The strain along [1-100] under uniaxial stress required for a set transverse strain in NbS (NiAs type)

For NbS (NiAs type), the transverse strain depends on the strain along [1-100] under uniaxial stress. Using HSE06 in the unnamed plane-wave code, we search for the strain along [1-100] under uniaxial stress that gives 0.911 %, within 0.090 %. Consider only -3, -1.5, +1.5 and +3 %, since runs at any other setting are not possible here.

The first run, at +3 %, gives −0.900 %. The value so far is too low. Since a crystal that is stretched in one direction usually shrinks across it, the next setting is −1.5 %. It gives 0.476 %.

A straight line through the last two runs reaches the target at about −2.9 %. The nearest available setting is −3 %, which gives 0.947 %. The tolerance is satisfied, and the search is complete.